## Searching crystals that contain scandium for a chosen maximum zone-centre phonon frequency without LO shift

Among 10 crystals that contain scandium, we look for one whose maximum zone-centre phonon frequency without LO shift is 255.9 cm⁻¹, give or take 20.0 cm⁻¹, using MACE-MPA-0 in MACE 0.3.16 to calculate one candidate after another.

Earlier calculations give the volume per atom of each candidate, as listed below.

| candidate | structure | volume per atom (Å³) |
|---|---|---|
| ScAlO3 | Imma | 9.7 |
| ScGaCu2O4 | C2/m | 12.3 |
| RbScTa2O6 | I-42m | 12.6 |
| Sc2AlGa | Cmmm | 19.2 |
| ScSi4Sn3 | Pm-3m | 21.9 |
| Sc2AlGa3N6 | P31m | 12.4 |
| Sc2SnPbO6 | R-3 | 14.6 |
| ScTi3C4 | Cmmm | 10.8 |
| Sc4CoIr7 | C2/m | 16.4 |
| ScPdSi | P-62m | 16.6 |

A pattern from earlier results for crystals that contain scandium helps here: those whose volume per atom is larger mostly have a maximum zone-centre phonon frequency without LO shift that is lower.

1. The search starts with ScGaCu2O4, whose maximum zone-centre phonon frequency without LO shift turns out to be 647.1 cm⁻¹.
2. Since the result is too high, the search turns to Sc2AlGa, whose volume per atom is larger at 19.2 Å³. Its result is 290.0 cm⁻¹.
3. The result is too high. Aiming lower, we pick a candidate with a larger volume per atom, namely ScSi4Sn3 with 21.9 Å³, and obtain 254.8 cm⁻¹.

This is the crystal the search was looking for, found after three runs.